## Screening of crystals of space group Fm-3m for mean nearest-neighbour distance

Calculations with PBEsol in VASP 6.6.1, made for one candidate at a time, are used to identify which of 15 crystals of space group Fm-3m has a mean nearest-neighbour distance of 1.8228 Å, within 0.0400 Å. Listed below is the mean atomic mass of each candidate, known before the search.

\begin{tabular}{lr}
\hline
candidate & mean atomic mass (u) \\
\hline
Ba2LuSbO6 & 67 \\
CaSnF6 & 34 \\
Cs2YAgI6 & 122 \\
GdB12 & 22 \\
Cs2KHoCl6 & 68 \\
Cs2KScCl6 & 56 \\
K3LaCl6 & 47 \\
InAu3 & 176 \\
Sr2ZrPdO6 & 47 \\
Ba2FeTeO6 & 55 \\
NaBiF6 & 43 \\
Rb2NaSbCl6 & 53 \\
Li3Pb & 57 \\
Li6MgI8 & 72 \\
CdAg6Cl8 & 70 \\
\hline
\end{tabular}

Guided by earlier results for crystals of space group Fm-3m, in which a higher mean atomic mass mostly came with a larger mean nearest-neighbour distance, the search picks its candidates accordingly. The search starts with Cs2KScCl6, whose mean nearest-neighbour distance is found to be 2.7881 Å. Since the result exceeds the target, the next candidate is GdB12, with a lower mean atomic mass of 22 u. Its result is 1.7995 Å. That crystal meets the target of 1.8228 Å, and the search stops here.